Which of 10 crystals that contain lead has a band gap of 5.9 eV, within 0.2 eV? The band gap is calculated for one candidate at a time. The calculations use HSE06@PBE in GPAW 26.7.0. These calculations used fixed structures. They had been relaxed earlier with PBE. For each candidate, the mean atomic mass is known in advance. It is shown below.

```
candidate            mean atomic mass (u)
NbPb2SbO6 (Amm2)                    72.51
SnPb2S3 (P2_1/m)                   104.88
Ba2Sn3PbO9 (P4/mmm)                 65.47
CsPbCl2F (Cmmm)                     86.00
MgNb2Pb3O9 (P-3m1)                  65.05
SrSn2PbO6 (I-42m)                   62.82
K2SnPbBr6 (P4/mmm)                  88.35
BaPbS2O8 (Pmc2_1)                   44.72
AlPbH2O2F3 (P-1)                    36.13
SrPb2Cl6 (I4/mmm)                   79.41
```

The choice is guided by earlier results. In crystals that contain lead, the mean atomic mass and the band gap mostly move in opposite directions. A higher mean atomic mass points to a smaller band gap.

1. The search begins with K2SnPbBr6. The band gap is 1.6 eV.
2. Too low. The next candidate needs a lower mean atomic mass. That is AlPbH2O2F3, at 36.13 u. Its result is 5.8 eV.

That is close enough to 5.9 eV. So this crystal is the answer. It took two runs.